There are 13 crystals of space group I-42m to choose from. We want one whose band gap is 2.99 eV, within 0.10 eV, and we calculate one candidate at a time with WC in FLEUR MaX-R8.1. These results rest on structures relaxed with PBEsol, which is another method than the one used here. The mean atomic mass of every candidate is known beforehand and is shown below.

| candidate | mean atomic mass (u) |
|---|---|
| Cu2ZnSnSe4 | 78 |
| Mg2AlAgSe4 | 62 |
| KLaTi2O6 | 37 |
| YScAl2O6 | 28 |
| ZrHf3O8 | 63 |
| AlCd2AgTe4 | 109 |
| LaYGa2O6 | 46 |
| ScAl2InO6 | 31 |
| AlCd2AgS4 | 61 |
| CaCu2SiTe4 | 88 |
| MnFeCo6Ni6Pt2 | 75 |
| NaLaTi2O6 | 35 |
| ZnCu2GeSe4 | 73 |

Among crystals of space group I-42m, a higher mean atomic mass has mostly gone with a smaller band gap in earlier results. This helps us decide which candidate to try.

The first candidate is AlCd2AgS4, which gives 1.25 eV. Too low. To bring the value up, we move to a lower mean atomic mass. The next candidate is ScAl2InO6 with 31 u, and it gives 1.72 eV. We are below the target, so the next crystal should have a lower mean atomic mass. YScAl2O6 fits, with 28 u, and gives 3.02 eV. This is within the tolerance of the target, so this crystal is the one we were looking for.